## Crystals of space group P3m1 that contain carbon screened for a target elastic constant C33

The question addressed here is which of 15 crystals of space group P3m1 that contain carbon reaches an elastic constant C33 of 322.29 GPa, with a tolerance of 20.00 GPa. It is answered by calculating the elastic constant C33 with MACE-MPA-0 in MACE, candidate by candidate. Previous calculations give the following values of the formation energy for the candidates.

```
candidate    formation energy (eV/atom)
TiNbWC3                         -0.4772
ZnSiCS                          -0.1124
TiTaMoC3                        -0.5211
Ta2VWC2                         -0.4570
V3Ge2Sn2C3                       0.5096
CdGeCO                           0.2763
Si6GePb2C7                       0.3654
HfTa4NbC2N4                     -0.8097
Si7GeSnC7                        0.0506
Ge3Sn2C                          0.3766
MoSi4C5                         -0.1085
TiCrC                           -0.3931
Zr3Ta3Al2C4                     -0.6711
Ta2Nb3CN4                       -0.8926
Si6GeSn2C7                       0.1882
```

In earlier results for crystals of space group P3m1 that contain carbon, those with a higher formation energy have, for the most part, a lower elastic constant C33. The selection of candidates takes this into account.

The first candidate is ZnSiCS, whose elastic constant C33 comes out as 250.21 GPa.

Too low. The search turns to TiCrC, whose formation energy of -0.3931 eV/atom is lower, and finds 320.15 GPa.

This is close enough to the target of 322.29 GPa, and the search concludes with this crystal after two runs.